Screening crystals of space group C2 for a specified mean nearest-neighbour distance

Among 10 crystals of space group C2, we seek a mean nearest-neighbour distance of 2.4503 Å, allowing a deviation of 0.0300 Å. Calculations with PBEsol in VASP 6.6.1 proceed one candidate at a time. For every candidate the mean atomic mass is already known. The table gives it.

```
candidate   mean atomic mass (u)
Mg6TeSe3S2                    48
Zn6Te5S                       89
Li2Ga2TeO3                    41
TiO2                          27
TaNb2Al2W3                   122
Cd2As3P                       80
LiAl4Cu3O8                    27
Ga2Ag2SeS3                    66
Al4N3F3                       21
TaNb7C4N4                     58
```

The choice of candidates draws on earlier results for crystals of space group C2: within this group, a larger mean nearest-neighbour distance mostly accompanies a higher mean atomic mass.

A first calculation, for Zn6Te5S, returns 2.5015 Å. We are above the target and move to Cd2As3P, whose mean atomic mass of 80 u is lower. This gives 2.4372 Å. This is the crystal the search looks for, and the search ends after two runs.